### Searching crystals of two elements for a wanted refractive index

Among 10 crystals of two elements, I'm looking for one whose refractive index comes to 2.65, within 0.03. Method: PBE+D3(BJ) in VASP 6.6.1, one candidate per run. We already have the band gap for all candidates from earlier calculations:

| candidate | band gap (eV) |
|---|---|
| AuBr (I4_1/amd) | 1.753 |
| SiS2 (CdI2 type) | 1.334 |
| BaI2 (Pnma) | 3.288 |
| NaI (rock salt) | 3.801 |
| GaN (zinc blende) | 1.678 |
| WS2 (P6_3/mmc) | 0.894 |
| PbF4 (I4/mmm) | 1.889 |
| SiC (zinc blende) | 1.351 |
| SbCl3 (R-3) | 3.354 |
| LiI (rock salt) | 4.360 |

The choice leans on earlier results for crystals of two elements, where a larger band gap has mostly meant a lower refractive index.

1. GaN goes first and comes out at 2.46.
2. The result is below the target, so the next candidate should have a smaller band gap. SiS2 has 1.334 eV and comes out at 2.67.

This result fits, so this crystal is the answer and the search ends.